For MgZnO2 (Pmn2_1), I need the biaxial strain in the (001) plane that brings the strain normal to the plane to 1.3 %, within 0.2 %. The runs use PBE+D3(BJ) in SIESTA. My choice is limited to -1, -0.5, +0.5 and +1 %.

I start at -0.5 %. It gives 0.7 %. The value so far is too low. Since a crystal that is stretched in a plane usually gets thinner across it, I moved to -1 %, which gave 1.4 %. This is close enough to 1.3 %. The search ends after two runs. An interpolation between runs puts 1.3 % at about -0.929 %.